Adjusting biaxial strain in the (100) plane to reach a target density in Ti2PtIrSi4 (Pm)

At which biaxial strain in the (100) plane does the density of Ti2PtIrSi4 (Pm) come to 9.07 g/cm³, to within 0.03 g/cm³? This question is addressed through LDA calculations carried out in VASP 6.6.1. The available settings are limited to -3, -1.5, 0, +1.5 and +3 %, and calculations at intermediate values are not possible.

The initial run was made at 0 % and produced 8.93 g/cm³. The value obtained so far is too low. Since stretching a crystal usually lowers its density, the next run was made at −3 %, which gives 9.22 g/cm³.

On a straight-line estimate through the last two results, the target lies at about −1.4 %. The next run was therefore made at −1.5 %, the nearest possible setting, and gave 9.08 g/cm³. The result is within the tolerance, so no further runs are required.